This search looks for a crystal with a formation energy of -0.78 eV/atom, within 0.04 eV/atom, among 8 crystals with the spinel structure. Each candidate is calculated separately with PBE as implemented in the unnamed code.

The table below lists the mean nearest-neighbour distance of each candidate, taken from earlier calculations.

| candidate | mean nearest-neighbour distance (Å) |
|---|---|
| AlCo2O4 | 1.872 |
| CaFe2Se4 | 2.514 |
| ZnAl2S4 | 2.374 |
| CaNi2Se4 | 2.532 |
| Cr2GeO4 | 2.045 |
| Zn2SnO4 | 2.038 |
| MgAl2S4 | 2.434 |
| Mg2SnO4 | 2.024 |

Among crystals with the spinel structure, a larger mean nearest-neighbour distance has in earlier results mostly gone with a higher formation energy, and the choice is made accordingly.

For the first candidate, Mg2SnO4, the formation energy comes out as -2.22 eV/atom. This is below the target, so a crystal with a larger mean nearest-neighbour distance is taken next: CaFe2Se4, with a mean nearest-neighbour distance of 2.514 Å. It gives -0.46 eV/atom. Joining the two latest results by a straight line gives a mean nearest-neighbour distance of roughly 2.425 Å for the target. Among those left, MgAl2S4, with 2.434 Å, lies nearest. Its result is -1.20 eV/atom. The search ends without a match. Given the results so far and the rule that guided the search, the wanted crystal should have a mean nearest-neighbour distance between 2.434 Å and 2.514 Å, yet none of the untried candidates falls in that interval. The closest result was that of CaFe2Se4, at -0.46 eV/atom.